At what biaxial strain in the (0001) plane does the maximum zone-centre phonon frequency without LO shift of YAl3 (P6_3/mmc) reach 311.4 cm⁻¹, within 0.9 cm⁻¹? This is determined by calculations with PBEsol in VASP. Calculations are possible at -3.6, -2.4, -1.2 and 0 % and at no other settings.

At −1.2 %, the first calculation yields 325.3 cm⁻¹. Too high. With one run only, the direction is unclear, and a second run at −2.4 % is made. It yields 315.5 cm⁻¹. The last step went the right way but not far enough, so the next run is at −3.6 %. It gives 311.5 cm⁻¹. The target is 311.4 cm⁻¹, and this result falls within the tolerance. The search ends after three runs.